A longitudinal speed of sound of 4.762 km/s, within 0.050 km/s, is the target for a search among 13 crystals that contain sulfur. The calculations use PET-MAD-S 1.6+D3(BJ) in UPET, one candidate after another.

Each candidate's volume per atom, as found in earlier calculations, appears in the table below.

| candidate | structure | volume per atom (Å³) |
|---|---|---|
| Bi2Sb2Te2Se3S | Cm | 29.8 |
| Zn2Cd4TeS5 | P3m1 | 24.4 |
| AlGaIn2S6 | R3 | 19.7 |
| CaCu2SiSeS3 | Cm | 19.8 |
| Zn2Cd3Se2S3 | R3m | 23.9 |
| Zn2Cd2SeS3 | R3m | 22.8 |
| KSbS2 | R-3m | 25.8 |
| Mg2Cd2SeS3 | Pmm2 | 24.4 |
| ScAg2BiS4 | P2/m | 20.5 |
| AlCuTeS | P-4 | 22.2 |
| ZnS | R3m | 19.3 |
| Zn3Te2S | I-4m2 | 24.9 |
| GaCd2CuS4 | I-42m | 21.5 |

For crystals that contain sulfur, earlier results link a larger volume per atom to a lower longitudinal speed of sound in most cases. The choice of the next candidate follows this trend.

For the first candidate, Zn3Te2S, the longitudinal speed of sound comes out as 4.186 km/s. The value is too low. With a smaller volume per atom of 22.2 Å³, AlCuTeS is next and gives 4.748 km/s. This crystal meets the target of 4.762 km/s within the tolerance and is the one that was looked for.